**Selection of a crystal with a prescribed ionisation energy from films with (111) faces**

The aim is to identify, among 11 films with (111) faces, a crystal whose ionisation energy is 4.5 eV to within 0.1 eV. Candidates are calculated one after another with PBEsol using VASP 6.6.1. All calculations start from structures previously relaxed with PBE. The table below lists, for each candidate, the band gap obtained in earlier calculations.

```
candidate      crystal structure                     film  band gap (eV)
SrH2(111)               fluorite                    6.8 Å           1.94
K2PtCl6(111)               Fm-3m                   17.3 Å           1.83
Cd3Br2F4(111)                  –  10 Å, Br at the surface           1.95
Cu2O(111)                  Pn-3m                    5.0 Å           0.75
Ge(111)                  diamond         10.0 Å, H-capped           0.28
Rb2TeCl6(111)              Fm-3m                   18.3 Å           2.65
Cs2TeCl6(111)              Fm-3m                    6.2 Å           2.83
Mg2Sn(111)          antifluorite                    3.9 Å           0.33
Cs2SnI6(111)               Fm-3m                   20.9 Å           0.35
Si(111)                  diamond          9.5 Å, H-capped           1.03
CdF2(111)                      –   10 Å, F at the surface           2.98
```

The search draws on a tendency seen in earlier results for films with (111) faces, where those with a larger band gap mostly also have a higher ionisation energy.

K2PtCl6(111) is taken first. Its ionisation energy comes out as 6.7 eV.

As the result exceeds the target, the next candidate should have a smaller band gap. Ge(111), with 0.28 eV, yields 4.5 eV.

The search therefore ends with this crystal, having required two runs in total.